Among 10 crystals of space group Cm, the search looks for one with a formation energy of -0.3189 eV/atom, within 0.0500 eV/atom. Each candidate is calculated separately with PBE in SIESTA 5.4.2. Values of the volume per atom, known from earlier calculations, are available for every candidate:

```
candidate,volume per atom (Å³)
SiSn,28.177
Al3Ga2InPN5,13.538
Al3Ga2InP5N,20.031
AlGa4InAs6,24.980
Si8GePb3,25.759
Zn6SnTe6Se,29.156
ZrHf5Al2N2,16.993
Zn4Se3S,23.235
Y2Sc3InAs6,22.829
In4SbAsP2,30.042
```

The choice of candidate follows a trend from earlier results for crystals of space group Cm: where the volume per atom is larger, the formation energy is mostly higher as well. The search starts with Si8GePb3, which gives 0.3177 eV/atom. The result is too high, so the next candidate has a smaller volume per atom: Al3Ga2InP5N, with 20.031 Å³. It gives -0.4640 eV/atom. Linear estimate from the last two results: a volume per atom of about 21.094 Å³. Nearest candidate left: Y2Sc3InAs6, with 22.829 Å³, giving -1.1782 eV/atom. The result for Y2Sc3InAs6 moved away from the target, against the rule of thumb, so volume per atom is not all that counts. The search continues. With the value too low, AlGa4InAs6 follows, with a larger volume per atom of 24.980 Å³. It yields -0.3459 eV/atom. That is within the tolerance, which ends the search with this crystal.